Which of 13 crystals that contain vanadium has an elastic constant C11 of 296.0 GPa, within 10.0 GPa, is determined by calculating the elastic constant C11 of one candidate at a time with SevenNet-0 in SevenNet.

For each candidate, the formation energy from earlier calculations is given in the following table.

| candidate | formation energy (eV/atom) |
|---|---|
| TaVN2 (P3m1) | -0.957 |
| TiTaVN3 (P-6) | -1.056 |
| V4AlTe8 (F-43m) | -0.373 |
| V3Sb7 (Im-3m) | -0.061 |
| Ta3VC4 (Pm-3m) | -0.535 |
| HfTaVC2 (R3m) | -0.621 |
| ZrVIrSi2 (I-4m2) | -0.780 |
| HfVMoC2 (R3m) | -0.484 |
| ErVC2 (R-3m) | -0.398 |
| Ti2VCN2 (P-3m1) | -1.249 |
| VFe2Sn (Heusler) | -0.056 |
| V2Ni (antifluorite) | 0.299 |
| HfVN2 (P-6m2) | -1.302 |

Earlier results show that for crystals that contain vanadium the elastic constant C11 is mostly lower when the formation energy is higher. The choice of candidates follows this trend.

The first calculation, for VFe2Sn, gives 173.6 GPa. With the value too low, the next choice is HfVMoC2, whose formation energy of -0.484 eV/atom is lower. The calculation gives 338.9 GPa. A linear estimate from the last two results puts the target near a formation energy of -0.373 eV/atom. The nearest remaining candidate is V4AlTe8 (-0.373 eV/atom), which yields 31.9 GPa. Since the value falls short of the target, the search moves to a lower formation energy and takes ErVC2 (-0.398 eV/atom). Its result is 293.5 GPa. This lies within the tolerance, which identifies this crystal as the one sought.